**Determination of the pressure that yields a prescribed density in MnNi (CsCl type)**

Calculations with CHGNet 0.3.0 in the chgnet package are used to find the pressure for which MnNi (CsCl type) attains a density of 8.170 g/cm³, to within 0.040 g/cm³. The settings considered here are restricted to 0, 5, 10 and 15 GPa.

The first run, at 0 GPa, yields 7.612 g/cm³. It is known that pressure raises the density. With the current value too low, the calculation was therefore repeated at 5 GPa, which yielded 7.866 g/cm³. A straight line through the last two runs reaches the target at about 11.0 GPa. The nearest available setting, 10 GPa, gives 8.179 g/cm³. The target is thus reached within the tolerance, and the search was completed after three runs.